# The density of SiC (wurtzite) as a function of biaxial strain in the (0001) plane

Using EDIP in LAMMPS, we looked for the biaxial strain in the (0001) plane at which the density of SiC (wurtzite) comes to 3.175 g/cm³, allowing a deviation of 0.005 g/cm³. The available runs are restricted to -0.75, 0, +0.75 and +1.5 %, and intermediate settings were not computed.

Starting at -0.75 %, we obtain 3.245 g/cm³. So far the result is too high. Because stretching a crystal usually lowers its density, the search continued with +0.75 % and obtained 3.173 g/cm³. This is within the tolerance, which ends the search after two runs.